# A crystal with a chosen work function among films that contain cadmium

I looked for a crystal with a work function of 5.16 eV, within 0.04 eV, among 11 films that contain cadmium, working through them one at a time with PBEsol in VASP.

The following table gives the mean nearest-neighbour distance of all the candidates, as found in earlier calculations.

| candidate | crystal structure | film | mean nearest-neighbour distance (Å) |
|---|---|---|---|
| Nb3Cd2(001) | – | 8 Å, Cd at the surface | 2.8616 |
| Ca3La2Cd15(111) | – | 13 Å, La at the surface | 3.1029 |
| MgCdAg6(100) | – | 8 Å, Cd at the surface | 2.8533 |
| Cd2SeS(110) | P4/mmm | 11.1 Å | 2.6900 |
| Al5Cd2(100) | I4/mmm | 5.9 Å | 2.7572 |
| Hf4CdPt(100) | C2/m | 16.9 Å | 2.8679 |
| CaCd(110) | CsCl type | 13.3 Å | 3.2069 |
| Ga2Cd(001) | – | 8 Å, Ga at the surface | 2.9837 |
| NaMgCd6(0001) | – | 10 Å, Na at the surface | 3.0528 |
| Zn2Cd5Ag3(11-20) | – | 8 Å, Zn at the surface | 2.7343 |
| EuCd2Sb2(10-11) | – | 7 Å, Eu at the surface | 2.9419 |

In earlier results for films that contain cadmium, the ones with a larger mean nearest-neighbour distance mostly have a smaller work function, so I picked candidates with that in mind. The first candidate was NaMgCd6(0001), with a work function of 3.30 eV. The value fell short, so I went on to Cd2SeS(110), whose mean nearest-neighbour distance of 2.6900 Å is smaller. It came out at 5.16 eV. That matches 5.16 eV, so this crystal is the one the search was after.